Using the unnamed code with PBEsol, we searched for the biaxial strain in the (001) plane that brought the volume per atom of Ta5SbAs3 (Cm) to 18.284 Å³, within a tolerance of 0.040 Å³. Only the settings -1, 0, +1 and +2 % were available for the calculations.

We started at 0 % and obtained 18.539 Å³. It is known that stretching a crystal usually gives it more volume. As the current value was too high, −1 % was tried next and yielded 18.296 Å³. The result was accordingly accepted as matching the target of 18.284 Å³, and the search was stopped.